This search determines the biaxial strain in the (001) plane that gives Cs2YAgCl6 (Fm-3m) a strain normal to the plane of −0.9 % within 0.2 %. Each run is an LDA calculation in CP2K. Only the following settings can be computed: -2, -1, +1 and +2 %.

A first run at −1 % yields 0.9 %.

The last result is too high. Given that a crystal that is stretched in a plane usually gets thinner across it, the search moves to +1 %. This setting yields −0.8 %.

With this result the target of −0.9 % is met within the tolerance, after two runs in total.